Calculations with PBE in Quantum ESPRESSO were used to find the biaxial strain in the (001) plane that brings the minimum direct gap of MgS (rock salt) to 3.23 eV within 0.03 eV. Calculations are available only at -3, -1.5, 0, +1.5 and +3 %.

A first run was made at 0 %. It gives 3.61 eV.

This is above the target. A single run does not show which direction to take, so a second run was made at +1.5 %, giving 3.41 eV.

From a straight line through the previous two runs, the target is expected at about +2.9 %. The next run was therefore made at +3 % and gives 3.22 eV.

This meets the target within the tolerance, so the search terminates.